Matching a target mean nearest-neighbour distance among crystals of three elements

Among 15 crystals of three elements, we look for one with a mean nearest-neighbour distance of 1.5780 Å, within 0.0600 Å, calculating each candidate separately with WC in GPAW.

The candidates and their known values of the mean atomic mass are given below.

```
candidate  structure  mean atomic mass (u)
RbBiTe2         R-3m                 137.4
NaBe2Ge2      P4/nmm                  37.3
LiBiBr6          R-3                  86.9
In2CdSe4       P-42m                  94.0
LaFe2As2      I4/mmm                  80.1
InBO3           R-3c                  34.7
LiSbS2      I4_1/amd                  48.2
SnSiO4           I-4                  35.1
Li2IBr        P4/mmm                  55.2
ZnCo3C         Pm-3m                  50.8
TlBiTe2         R-3m                 167.1
ZrSiS         P4/nmm                  50.5
Al2InAs3        P3m1                  65.6
BaSnTe2         R-3m                 127.8
Ni2SiGe       P2_1/m                  54.5
```

Earlier results indicate that, for crystals of three elements, the mean nearest-neighbour distance is mostly larger where the mean atomic mass is higher. The choice of candidates follows this pattern.

The first candidate is ZnCo3C, and its mean nearest-neighbour distance comes out as 2.0037 Å. This is too high, so a crystal with a lower mean atomic mass is tried next: InBO3, whose mean atomic mass is 34.7 u. It gives 1.5382 Å. With 1.5382 Å, InBO3 meets the target, after two runs in all.